## Finding the share of Al replaced by Ga that gives Al5InAs5P (Cm) a target longitudinal speed of sound

To find the share of Al replaced by Ga that brings the longitudinal speed of sound of Al5InAs5P (Cm) to 4.780 km/s (within 0.050 km/s), I ran a series of PET-OMat-S calculations in UPET. I can only run the calculations at 0, 40, 60, 80 and 100 %, so the answer has to come from one of those settings.

My first run was at 100 %, which gives 4.624 km/s.

A run at one limit of the range gave a value that is too low. The search can only move inward from there. Next comes 60 %, with a result of 4.966 km/s.

A straight line through the last two runs reaches the target at about 82 %. The nearest setting I can use is 80 %, which gives 4.794 km/s.

Since this is within the tolerance, I ended the search here.